**A target effective electron mass among crystals that contain nitrogen**

Here we have 11 crystals that contain nitrogen, and we want the one whose effective electron mass is 0.101 mₑ, give or take 0.020 mₑ. The effective electron mass of each candidate gets calculated with r2SCAN+rVV10 in VASP, one after the other. From earlier calculations we already know the minimum direct gap of each candidate:

```
candidate  structure  minimum direct gap (eV)
AlB2AsN2          Cm                    1.813
GaB2N3          C2/m                    2.860
Al2GaP2N        P3m1                    0.515
Sn3N4          I-43d                    0.612
AlN         wurtzite                    4.923
AlBN2           Pmma                    3.112
Ge3N4          I-43d                    2.311
LuYGaN3         Imm2                    2.196
NaN3            R-3m                    4.822
ScInN2        P4/mmm                    1.357
ScInN2           R3m                    1.658
```

Going by earlier results for crystals that contain nitrogen, those whose minimum direct gap is larger mostly have an effective electron mass that is larger. That steers the next pick.

The search opens with ScInN2 (R3m), with an effective electron mass of 0.213 mₑ. The result exceeds the target, and the search turns to a smaller minimum direct gap. The choice is ScInN2 (P4/mmm), at 1.357 eV, which yields 0.136 mₑ. That is too high, so a crystal with a smaller minimum direct gap comes next: Sn3N4, with a minimum direct gap of 0.612 eV. It gives 0.102 mₑ. That matches 0.101 mₑ, so the search ends here after three runs.